The question is which of 10 crystals of three elements reaches a formation energy of -0.69 eV/atom within 0.07 eV/atom. Each candidate gets its own AM05 calculation in SIESTA. Earlier calculations give the following mean nearest-neighbour distance for the candidates:

<table>
<tr><th>candidate</th><th>structure</th><th>mean nearest-neighbour distance (Å)</th></tr>
<tr><td>Y2Ga3N5</td><td>R-3m</td><td>2.23</td></tr>
<tr><td>Cd3PbS4</td><td>Amm2</td><td>2.58</td></tr>
<tr><td>TaAlCo2</td><td>P4/mmm</td><td>2.50</td></tr>
<tr><td>ScGaO3</td><td>R3c</td><td>1.97</td></tr>
<tr><td>SiPbO4</td><td>Pmn2_1</td><td>1.91</td></tr>
<tr><td>Hg4SiS6</td><td>Cc</td><td>2.36</td></tr>
<tr><td>Ga3In5Te8</td><td>C2</td><td>2.84</td></tr>
<tr><td>AgRhRu2</td><td>P3m1</td><td>2.61</td></tr>
<tr><td>Zr2BC</td><td>R-3m</td><td>2.36</td></tr>
<tr><td>AuSbSe2</td><td>P3m1</td><td>2.62</td></tr>
</table>

For crystals of three elements, earlier results suggest that the formation energy is mostly higher when the mean nearest-neighbour distance is larger. I pick the next candidate with this in mind.

I start with AuSbSe2, which gives 0.19 eV/atom. To bring the value down I go to a smaller mean nearest-neighbour distance: Zr2BC at 2.36 Å gives -0.71 eV/atom. I stopped here, since this crystal fits the target of -0.69 eV/atom.